Adjusting the biaxial strain in the (0001) plane to obtain a chosen volume per atom for HfSeS (P3m1)

This study searches for the biaxial strain in the (0001) plane that brings the volume per atom of HfSeS (P3m1) to 23.50 Å³, to within 0.07 Å³, using optB88-vdW calculations in VASP. Only the settings -3.6, -2.4, -1.2 and 0 % were available for the runs.

The search begins at 0 %, with a result of 23.93 Å³. At this point the result is too high. It is known that stretching a crystal usually gives it more volume. This points the search toward −2.4 %, where the value is 23.05 Å³. From the last two runs, a linear estimate puts the target at about −1.2 %. The closest setting available is −1.2 %, and there the result is 23.49 Å³. This is within the tolerance of the target, so the search ends here.